Dependence of the effective hole mass of YCrO3 (Pnma) on strain along [100] under uniaxial stress

The aim is to find the strain along [100] under uniaxial stress at which YCrO3 (Pnma) has an effective hole mass of 2.510 mₑ within 0.005 mₑ, using vdW-DF calculations in SIESTA 5.4.2. Lattice parameters and atomic positions were fixed at the values from an r2SCAN relaxation. Runs are available only at -0.8, 0, +0.8 and +1.6 %.

At 0 %, the starting point, the result is 2.470 mₑ. This is too low, and one run does not show which way to go, so a second run is made at -0.8 %. It gives 2.429 mₑ. The last two results, joined by a straight line, point to about +0.78 %. We run the nearest available setting, +0.8 %, and obtain 2.495 mₑ. The step helped but did not suffice. At +1.6 %, further along, the result is 2.519 mₑ. Neither +0.8 % nor +1.6 % gives a result within the tolerance, although the target of 2.510 mₑ falls between them. These are neighbouring settings, so no other choice remains. The closest result is 2.519 mₑ, for +1.6 %, and a straight line between the two points reaches the target at about +1.30 %.